Out of 11 crystals of space group C2/m, we want one whose transverse speed of sound comes to 2.39 km/s, with a tolerance of 0.10 km/s. The transverse speed of sound is computed with PBE in the unnamed plane-wave code, one candidate after another. For each candidate, the volume per atom is known from previous calculations:

```
candidate,volume per atom (Å³)
Na2FeCoF6,12.095
InAg7O4,19.282
ZrHfN2,11.947
YSc4AlN6,11.626
Cd2As2O7,14.358
Cd2Sb2O7,16.324
Cd2P2O7,12.971
Na3LiH8Cl4O4,13.825
Nb3Cr2N5,10.102
Cd2Bi2O7,17.491
K2MgFeF6,14.139
```

Within crystals of space group C2/m, earlier results link the two properties. Crystals with a larger volume per atom mostly have a lower transverse speed of sound, and we pick the next candidate with this in mind.

1. The first candidate is Cd2P2O7, and its transverse speed of sound comes out as 2.86 km/s.
2. The value is above the target, so we go to a larger volume per atom. Na3LiH8Cl4O4, with 13.825 Å³, gives 2.53 km/s.
3. A linear estimate from the last two results points to a volume per atom of roughly 14.187 Å³. The closest candidate left is K2MgFeF6, at 14.139 Å³, which gives 2.89 km/s.
4. The result for K2MgFeF6 breaks the rule of thumb, a reminder that the volume per atom is not the only factor. The search continues. We are above the target. The next crystal, Cd2As2O7, has a larger volume per atom (14.358 Å³) and gives 2.44 km/s.

This crystal meets the target of 2.39 km/s within the tolerance, so we stop after four runs.